This section records a search for the biaxial strain in the (0001) plane at which the maximum zone-centre phonon frequency without LO shift of GaInCu2O4 (P-3m1) equals 655.12 cm⁻¹ to within 0.50 cm⁻¹. All runs used MACE-MPA-0 in MACE. My runs can be set up at -2.4, -1.2, 0, +1.2 and +2.4 % and nowhere else.

I started at 0 %, which gives 658.05 cm⁻¹. The value is too high. With a single run the direction is not yet clear, so I tried +2.4 % next, which gives 651.14 cm⁻¹. A straight line through the last two runs reaches the target at about +1.0 %. The nearest setting available is +1.2 %, which gives 654.98 cm⁻¹. The result meets the target of 655.12 cm⁻¹ within the tolerance, so the search ends after three runs.